**Finding the right shear modulus among crystals that contain zinc**

We looked among 12 crystals that contain zinc for one whose shear modulus came to 40.75 GPa, within 2.00 GPa, calculating one candidate after another with r2SCAN in the unnamed code. Below are the candidates together with their mean nearest-neighbour distance, as found in earlier calculations.

| candidate | mean nearest-neighbour distance (Å) |
|---|---|
| Zn3TeS2 (P3m1) | 2.3777 |
| ZnCd3Te2S2 (Cmm2) | 2.5279 |
| ZnCd3Te2Se2 (Fmm2) | 2.6001 |
| ZnCdHgO3 (C2/m) | 2.0841 |
| ZnBeTeSe (P3m1) | 2.3464 |
| MgZnO2 (Pmn2_1) | 1.9444 |
| MgZn5Te5S (P3m1) | 2.5827 |
| Zn2CdCo6Si3 (Cmmm) | 2.3769 |
| ZnCu (CsCl type) | 2.5279 |
| MgZnSn4O10 (Amm2) | 2.0093 |
| Mg2Zn3CdO6 (R3) | 1.9820 |
| Mg3Zn2Hg3Se8 (Cmm2) | 2.5270 |

For crystals that contain zinc, earlier results suggested that a larger mean nearest-neighbour distance usually meant a lower shear modulus, so the search followed that lead. The first candidate was ZnBeTeSe, with a shear modulus of 35.37 GPa. That was too low, so the next candidate had a smaller mean nearest-neighbour distance: ZnCdHgO3, with 2.0841 Å. It gave 27.16 GPa. ZnCdHgO3 went against the rule of thumb and moved the result away from the target. Other factors besides the mean nearest-neighbour distance were at work, and the search continued. Since the value was below the target, MgZnO2 was tried next, with a smaller mean nearest-neighbour distance of 1.9444 Å. The result was 46.57 GPa. Fitting a straight line to the two latest results gave a mean nearest-neighbour distance of about 1.9863 Å. The nearest remaining candidate, Mg2Zn3CdO6 with 1.9820 Å, yielded 39.31 GPa. The match was close enough to 40.75 GPa, and the search among the crystals ended with this one.